**A crystal with the wanted lattice parameter a among crystals of space group I-43d**

Target: a lattice parameter a of 9.769 Å, within 0.100 Å, among 10 crystals of space group I-43d. Each candidate is calculated separately with r2SCAN in the unnamed plane-wave code.

For reference, the mean atomic mass of each candidate, known beforehand:

```
candidate  mean atomic mass (u)
Zr3N4                        47
Ge3N4                        39
La3Au3As4                   131
La3Pt3Sb4                   149
La3Pd3As4                   104
La3Pt3As4                   130
Sn3N4                        59
La3Pt3Bi4                   184
Si3N4                        20
Zr3Ni3Sb4                    94
```

For crystals of space group I-43d, previous results show the lattice parameter a is mostly larger where the mean atomic mass is higher. We use this to pick the next candidate.

1. The first run is for La3Pd3As4: 9.639 Å.
2. Too low. Going to a higher mean atomic mass, I picked La3Pt3As4 (130 u), which gives 9.669 Å.

That is the one. Finished after two runs.